# Finding the thickness of a film with (010) faces that gives MgZn2O3 (Imm2) a target minimum direct gap

Which thickness of a film with (010) faces brings the minimum direct gap of MgZn2O3 (Imm2) to 3.413 eV, within 0.030 eV? HSE06@PBE calculations in GPAW 26.7.0 give the answer. Relaxation of the structures was done earlier with PBE, not with the method used here. Calculations can be done at 4.9, 9.8, 14.7 and 19.6 Å and at no other settings.

First run at 14.7 Å: 3.257 eV.

Too low. One run gives no direction, so the second is at 19.6 Å, giving 3.190 eV.

The last step moved away from the target, so the search turns to 9.8 Å, on the other side. It gives 3.412 eV.

The result is within tolerance, which ends the search after three runs.